**The band gap of W2MoSe3S3 (single layer) as the share of S replaced by Te is varied**

Using VASP and PBE, we look for the share of S replaced by Te at which the calculated band gap of W2MoSe3S3 (single layer) equals 1.46 eV, allowing a deviation of 0.02 eV. Only 0, 33.3, 66.7 and 100 % are available as settings for the runs, and any answer must be chosen from among them.

A first run at 66.7 % gives a value of 1.38 eV. The value lies below the target. Since one run does not show the direction, we try 100 % next, which gives 1.26 eV. The linear estimate based on the last two runs is about 44 %. Since 33.3 % is the nearest setting we have, we run there and find 1.45 eV. At 33.3 % the result of 1.45 eV lies within the tolerance, and after three runs the search is complete.

Taken together, the calculations above make up the following list of runs, given in chronological order.

```
share replaced (%),band gap (eV)
66.7,1.38
100,1.26
33.3,1.45
```